# A survey of crystals that contain antimony in search of a wanted minimum direct gap

To find a crystal among 13 crystals that contain antimony whose minimum direct gap is 0.803 eV, within 0.100 eV, we run PBE calculations in VASP 6.6.1 for one candidate at a time. These calculations start from structures previously relaxed with PBEsol. For each candidate, the mean atomic mass is known in advance, as listed here.

<table>
<tr><th>candidate</th><th>mean atomic mass (u)</th></tr>
<tr><td>LaSbO4 (Pbcn)</td><td>54</td></tr>
<tr><td>Ca4SbAsO (I4mm)</td><td>53</td></tr>
<tr><td>InNi2SbO6 (R3)</td><td>45</td></tr>
<tr><td>Al2Ga3Sb3As2 (Imm2)</td><td>78</td></tr>
<tr><td>GeSb2O5 (Cmc2_1)</td><td>50</td></tr>
<tr><td>BaCaMg4Sb4 (P2/m)</td><td>76</td></tr>
<tr><td>TaAl2SbO8 (Cm)</td><td>40</td></tr>
<tr><td>AlGa4Sb5 (R3m)</td><td>91</td></tr>
<tr><td>LiCr4SbO8 (I-4m2)</td><td>33</td></tr>
<tr><td>Al4GaSbAs4 (R3m)</td><td>60</td></tr>
<tr><td>Ca4SbPO (I4mm)</td><td>47</td></tr>
<tr><td>SbPO4 (P2_1/m)</td><td>36</td></tr>
<tr><td>Al4SbAs2P (Cm)</td><td>51</td></tr>
</table>

Earlier results help here. Among crystals that contain antimony, those whose mean atomic mass is higher mostly have a minimum direct gap that is smaller, and this guides the choice.

We begin with LiCr4SbO8, which gives 1.277 eV. The result is too high. Following the rule of thumb, we pick TaAl2SbO8, which has a higher mean atomic mass of 40 u, and obtain 3.140 eV. Against expectation, TaAl2SbO8 moved away from the target, a reminder that the mean atomic mass is only a rough guide. Being above the target, this points to a higher mean atomic mass, so we try BaCaMg4Sb4 at 76 u. It yields 0.822 eV. This settles the question: BaCaMg4Sb4 gives 0.822 eV, close enough to 0.803 eV, after three runs.